This search looks for a net spin moment per atom of 0.206 μB, within 0.030 μB, among 8 crystals of space group Amm2 that contain phosphorus, calculating one candidate at a time with PBE in VASP. Earlier calculations provide these volumes per atom for the candidates:

| candidate | volume per atom (Å³) |
|---|---|
| FeIrP | 12.8 |
| V5Pd9P7 | 14.2 |
| Li4Fe3MoP4 | 14.1 |
| MgMn6P4 | 12.3 |
| Ba2Fe4SbP3 | 19.4 |
| Mn3CoNi2P3 | 11.4 |
| FeRuP | 12.5 |
| Y4Co4CuP8 | 15.9 |

In earlier results for crystals of space group Amm2 that contain phosphorus, those with a larger volume per atom mostly have a smaller net spin moment per atom. The choice of candidate follows this trend.

The first run, on Ba2Fe4SbP3, yields 0.000 μB. Below the target. Next is Y4Co4CuP8, whose volume per atom is smaller at 15.9 Å³, giving 0.120 μB. Linear estimate: a volume per atom of about 13.4 Å³. Nearest remaining candidate: FeIrP, at 12.8 Å³, giving 0.685 μB. This is too high, so the next candidate has a larger volume per atom: V5Pd9P7, at 14.2 Å³. It gives 0.208 μB. That matches the target of 0.206 μB, so this is the crystal sought. The search ends after four runs.